At which biaxial strain in the (0001) plane does the minimum direct gap of AlInO3 (P6_3/mmc) come to 2.558 eV, within 0.007 eV? Calculations with PBEsol in FLEUR MaX-R8.1 answer this. The accessible settings are limited to -0.5, 0, +0.5 and +1 %.

At 0 %, the first result is 2.599 eV. Since the result exceeds the target and a single point gives no direction, a probe at -0.5 % follows. It returns 2.644 eV.

By a linear estimate, the target lies at about +0.46 %. Running at the nearest available setting, +0.5 %, gives 2.556 eV. This is within tolerance of the target, and the search ends.